# The density of crystals of space group P3m1 that contain oxygen: looking for a target value

Which of 12 crystals of space group P3m1 that contain oxygen has a density of 2.4 g/cm³, within 0.2 g/cm³? To find out, the density was calculated for one candidate after another with PET-MAD-S 1.6 in UPET 0.3.1. The following table lists the known mean atomic mass of each candidate.

```json
[
  {"candidate": "Nb2Mo2CO3", "mean atomic mass (u)": 54.7},
  {"candidate": "MgZnO2", "mean atomic mass (u)": 30.4},
  {"candidate": "GaCdCuO3", "mean atomic mass (u)": 48.9},
  {"candidate": "CaZnO2", "mean atomic mass (u)": 34.4},
  {"candidate": "ZrHfTiPb3O9", "mean atomic mass (u)": 72.2},
  {"candidate": "Zn2CdHg3O6", "mean atomic mass (u)": 78.4},
  {"candidate": "YBiO3", "mean atomic mass (u)": 69.2},
  {"candidate": "InCdCuO3", "mean atomic mass (u)": 56.5},
  {"candidate": "LuYO3", "mean atomic mass (u)": 62.4},
  {"candidate": "WTeSO9", "mean atomic mass (u)": 40.6},
  {"candidate": "ZrHfTaO6", "mean atomic mass (u)": 60.7},
  {"candidate": "Si3SnO8", "mean atomic mass (u)": 27.6}
]
```

For crystals of space group P3m1 that contain oxygen, earlier results suggest that a higher mean atomic mass usually goes with a higher density. This trend helped to decide which candidate to try next.

For the first candidate, GaCdCuO3, the density is 7.4 g/cm³. Since the result is too high, I moved to MgZnO2, whose mean atomic mass is lower at 30.4 u, and this gives 4.3 g/cm³. As this is too high, a crystal with a lower mean atomic mass was needed, and Si3SnO8, at 27.6 u, gives 2.4 g/cm³. This is within the tolerance, so this crystal is the one that was being looked for.